## Finding the pressure that gives Sr2HfTiO6 (P4/mmm) a chosen mean nearest-neighbour distance

For Sr2HfTiO6 (P4/mmm), the mean nearest-neighbour distance should reach 2.1046 Å, give or take 0.0020 Å. The setting varied is the pressure, and each run uses PET-OMAD-S in UPET 0.3.1. Runs are available only at the following settings: 0, 3, 6 and 9 GPa.

At 0 GPa, the starting point, the result is 2.1268 Å. At this point the value is too high. We know that pressure usually brings the atoms closer together. Following that, the next choice is 3 GPa, and the result is 2.1154 Å.

A straight line through the last two runs reaches the target at about 5.8 GPa. The nearest available setting is 6 GPa, which gives 2.1050 Å. That is within the tolerance of the target, so the search ends after three runs in total.